The aim is to find the share of Nb replaced by Hf at which the distance to the site's neighbours of TaNbC (P3m1) reaches 2.2656 Å, within 0.0006 Å. This is determined by calculations with PBE in VASP 6.6.1. Calculations are available only at the following settings: 0, 11.11, 16.67 and 25 %.

Run 1 is made at 11.11 % and gives 2.2565 Å. This is below the target, and a single run does not show which way to go, so a second run is made at 16.67 %. It gives 2.2636 Å. The last step went in the right direction but not far enough. The next run, further on at 25 %, gives 2.2652 Å. The result agrees with the target of 2.2656 Å within the tolerance, so no further runs were made.